Reaching a chosen transverse strain in GaAlN2 (P-4m2) by adjusting strain along [001] under uniaxial stress

Calculations with PBE in VASP 6.6.1 are used to determine the strain along [001] under uniaxial stress at which the transverse strain of GaAlN2 (P-4m2) comes to −1.01 %, within a tolerance of 0.10 %. The settings available for the runs are limited to -3, -1.5, +1.5 and +3 %.

Starting at −3 %, we obtain 1.06 %. The result up to this point is too high. It is known that a crystal that is stretched in one direction usually shrinks across it, so the setting has to be shifted accordingly, and with −1.5 % the calculation gives 0.52 %. If the last two results are joined by a straight line, the target falls at about +2.8 %. The closest setting on offer is +3 %, which gives −0.97 %. That is within the tolerance around the target of −1.01 %, which brings the search to an end.